Which of 12 crystals of the Cu3Au type has a shear modulus of 52.87 GPa, within 1.00 GPa? The shear modulus is calculated with SevenNet-0 in SevenNet, one candidate at a time. The following table collects the volume per atom of the candidates from earlier calculations.

```
candidate  volume per atom (Å³)
NiPd3                     14.39
MnPt3                     15.22
HfAg3                     18.61
Al3Ni                     14.17
MnPd3                     15.22
ThRh3                     17.74
Mg3In                     22.84
NbZn3                     15.38
MnNi3                     11.27
FePd3                     14.82
Ni3Sn                     12.95
VAg3                      17.24
```

Earlier data on crystals of the Cu3Au type show a tendency that helps here. Those with a larger volume per atom mostly have a lower shear modulus, and the next candidate is chosen accordingly.

For MnPd3, the first candidate, the calculated shear modulus is 36.91 GPa. Since the result lies below the target, we turn to a crystal with a smaller volume per atom. This is Ni3Sn, at 12.95 Å³, and it gives 53.17 GPa. This crystal meets the target of 52.87 GPa, and the search stops after two runs.